The question was at which strain along [010] under uniaxial stress MgSO4 (Cmcm) would have a band gap of 5.58 eV, to within 0.01 eV. Calculations with PBEsol in VASP were used to answer it. Calculations could be done only for the settings 0, +0.8, +1.6 and +2.4 %, and no values between or beyond these were available.

The search began at 0 %, with a result of 5.63 eV.

The value from the first run was too high, and that run had been made at one end of the range of settings. This left only settings on one side, and of these +0.8 % was run next, giving 5.60 eV.

The last two runs, joined by a straight line, pointed to about +1.33 %. Since the nearest available setting was +1.6 %, the run was made there. It gave 5.57 eV.

As this was close enough to 5.58 eV, the search was finished.